Finding the strain along [010] under uniaxial stress that gives RuMo3Si8 (Cmmm) a wanted volume per atom

Using PBEsol in VASP 6.6.1, we calculate the volume per atom of RuMo3Si8 (Cmmm) at several values of the strain along [010] under uniaxial stress until it reaches 14.95 Å³, within 0.01 Å³. Here the available settings are -2, -1, 0, +1 and +2 %, and results exist for no others.

The search opens with a run at 0 %, which gives 14.92 Å³. The result up to now is too low. It is known that stretching a crystal usually gives it more volume, so the setting should be changed in that sense, and we therefore try +2 %, obtaining 15.06 Å³. The target falls between what 0 % and +2 % gave, so +1 % comes next and gives 14.99 Å³. The target of 14.95 Å³ lies between the results for 0 % and +1 %, which are neighbouring settings, yet neither result is within the tolerance. The closer of the two is 0 %, with 14.92 Å³, and a straight line between the two results reaches the target at about +0.4 %.